## The band gap of crystals that contain zinc and the selection of a candidate

To find which of 16 crystals that contain zinc reaches a band gap of 0.78 eV within 0.09 eV, the candidates are calculated one by one with PBE in the unnamed plane-wave code.

Values of the mean nearest-neighbour distance, known from earlier calculations, are collected below for all candidates.

| candidate | structure | mean nearest-neighbour distance (Å) |
|---|---|---|
| Mg6Zn2PN | P4/mmm | 2.41 |
| ZnCoSn8 | C222 | 2.73 |
| MgZnGe4O10 | Amm2 | 1.89 |
| Mg3ZnSe3S | R3m | 2.47 |
| MgZn4CdO6 | P3m1 | 2.01 |
| Mg2ZnGeO4 | Amm2 | 2.01 |
| La2MgZn | P4/mmm | 3.34 |
| Zn3CdO4 | P3m1 | 2.01 |
| MgZnO2 | P4/mmm | 2.14 |
| Zn3CdTe2Se2 | Fmm2 | 2.57 |
| ZrZn2 | cubic Laves | 2.77 |
| TiZn2AuPd4 | R-3m | 2.63 |
| Zn2Al2CdO6 | R3m | 1.96 |
| Zn3HgSeS3 | P3m1 | 2.40 |
| K2ZnSiSe4 | I-4 | 2.59 |
| ZnFeSn8 | C222 | 2.72 |

Earlier results for crystals that contain zinc show that those with a larger mean nearest-neighbour distance mostly have a smaller band gap. This guides the choice among the candidates.

1. The first candidate is ZrZn2, with a band gap of 0.00 eV.
2. The result is too low, so the next candidate should have a smaller mean nearest-neighbour distance: Zn3HgSeS3, at 2.40 Å, which gives 0.74 eV.

Here the tolerance is met, and this crystal is the one that was looked for.